### Which strain along [111] under uniaxial stress gives the mean nearest-neighbour distance we want for ZnS (zinc blende)

For ZnS (zinc blende) we search for the strain along [111] under uniaxial stress that gives a mean nearest-neighbour distance of 2.317 Å within 0.001 Å. Each run is a PET-OMAD-S calculation in UPET 0.3.1. Calculations can be done at -2.4, -1.6, -0.8 and 0 %, and at no other setting.

Starting point: 0 %, which gives 2.320 Å. The value so far is too high. Since stretching a crystal usually moves its atoms apart, the next setting to try is -0.8 %, which gives 2.313 Å. We stop here with no setting that works. The results for -0.8 % and 0 % lie on either side of 2.317 Å, and these two settings are next to each other, so there is nothing in between to try. Neither is within the tolerance. The closest is 0 %, giving 2.320 Å, and a straight line between the two results crosses the target at about -0.34 %.